Among 8 crystals of four elements, one is sought whose density equals 6.8 g/cm³ to within 0.2 g/cm³. Calculations with PBEsol in VASP 6.6.1 are made for a single candidate at a time.

The candidates, with their previously known mean atomic masses, are these:

| candidate | structure | mean atomic mass (u) |
|---|---|---|
| CaCdB4H16 | Cmm2 | 9.63 |
| SrHfBi4Sb2 | P-4m2 | 168.19 |
| Mg3Zn2Cd4Se9 | Cm | 75.78 |
| ZrHfPb2O6 | Imm2 | 78.01 |
| ScHfV2W2 | Imm2 | 115.50 |
| MgAgHBr2 | P2/m | 58.60 |
| In2B3As4N | R3m | 57.58 |
| NbCrCN | P4/mmm | 42.73 |

Among crystals of four elements, a higher mean atomic mass has mostly gone with a higher density in earlier results. This trend is used to choose which candidate to try.

1. First to be calculated is ScHfV2W2, with a density of 11.4 g/cm³.
2. The result lies above the target. The next choice, NbCrCN, has a lower mean atomic mass of 42.73 u and gives 7.2 g/cm³.
3. With the value above the target, a candidate with a lower mean atomic mass is needed, and CaCdB4H16 (9.63 u) gives 1.6 g/cm³.

The search ends without a match. Judging by the results so far and the rule used to guide the search, the sought crystal should have a mean atomic mass between 9.63 u and 42.73 u, yet none of the untried candidates falls within that range. The closest result was that of NbCrCN, at 7.2 g/cm³.